For BiSb3Te2Se4 (single layer), the biaxial strain in its plane is sought at which the band gap equals 0.78 eV to within 0.01 eV. The calculations use PBEsol in GPAW. Structural relaxation had been carried out earlier with PBE, not with the method of these calculations. Runs can be carried out at the following settings only: -1.6, -0.8, 0, +0.8 and +1.6 %.

The search begins at 0 %, with a result of 0.75 eV. As the value is below the target and one run cannot show the direction, the next run is at -0.8 %. The result is 0.80 eV. Result: no setting found. The target (0.78 eV) lies between the values from -0.8 % and 0 %, two neighbouring settings, and both miss the tolerance. The closest value is 0.80 eV, from -0.8 %. A linear estimate between them gives about -0.48 %.